Finding a target density among crystals that contain sulfur

We search 12 crystals that contain sulfur for one whose density equals 4.425 g/cm³ within 0.200 g/cm³. Each candidate in turn gets a calculation with r2SCAN in VASP. Each candidate comes with a known mean atomic mass, as listed below:

\begin{tabular}{lrr}
\hline
candidate & structure & mean atomic mass (u) \\
\hline
H10SO4 & P1 & 7.08 \\
YS & rock salt & 60.48 \\
AsS2 & cubic Laves & 46.35 \\
PtS & P4\_2/mmc & 113.57 \\
ZrS & rock salt & 61.64 \\
MoS2 & P-3m1 & 53.36 \\
MgS & NiAs type & 28.18 \\
MoS & CsCl type & 64.00 \\
Zn2S3 & P-3m1 & 45.39 \\
WS2 & Pn-3m & 82.65 \\
TiPbS3 & cubic perovskite & 70.25 \\
MoS & zinc blende & 64.00 \\
\hline
\end{tabular}

To choose among the candidates, the search uses what earlier results show for crystals that contain sulfur, namely that a higher mean atomic mass mostly comes with a higher density.

We begin with YS and obtain 4.767 g/cm³. Too high, so we pick a crystal with a lower mean atomic mass, namely MoS2 at 53.36 u. It yields 4.738 g/cm³. A lower mean atomic mass should bring the value down, so we try AsS2 (46.35 u) and find 4.292 g/cm³. So the search ends here, with the crystal it looks for.